Hunting through crystals of space group P422 for a target mean nearest-neighbour distance

The task: find among 9 crystals of space group P422 one whose mean nearest-neighbour distance is 2.93 Å, within 0.04 Å. I worked through the candidates one at a time with SevenNet-l3i5 in SevenNet.

For every candidate, the mean atomic mass is already known:

| candidate | mean atomic mass (u) |
|---|---|
| ZrMoTe8 | 120.80 |
| ZrHfSi2O8 | 37.82 |
| ZrHfNb2O8 | 48.63 |
| Hf8Al3Ga | 131.55 |
| BaAl4PbTe8 | 105.23 |
| ZrMoS8 | 44.37 |
| ZrMoSe8 | 81.89 |
| ZrHfTi2O8 | 41.12 |
| In8NiCuAg2 | 104.71 |

Among crystals of space group P422, earlier results suggest that a higher mean atomic mass mostly goes with a larger mean nearest-neighbour distance. That gave me a way to choose.

The search opens with ZrMoSe8, whose mean nearest-neighbour distance turns out to be 2.57 Å.

The value is too low, so the next candidate has a higher mean atomic mass: BaAl4PbTe8, at 105.23 u, giving 2.79 Å.

By a straight line through the last two points, the target should lie at a mean atomic mass near 120.08 u. I chose ZrMoTe8 (120.80 u) and got 2.91 Å.

That value is what I was looking for, so the search ends with this crystal.